Adjusting biaxial strain in the (001) plane to reach a target density for HfNb2Pb3O9 (Cmmm)

We sought the biaxial strain in the (001) plane at which the density of HfNb2Pb3O9 (Cmmm) reaches 9.17 g/cm³, within 0.03 g/cm³, using PBEsol calculations in Quantum ESPRESSO. Runs are available at -2.4, -1.2, 0, +1.2 and +2.4 % and at no other settings.

The initial setting of 0 % results in 9.32 g/cm³. Because stretching a crystal usually lowers its density, a result that is too high points towards +1.2 %. The calculation at that setting gives 9.17 g/cm³. With the target of 9.17 g/cm³ now matched within the tolerance, the search ends after two runs.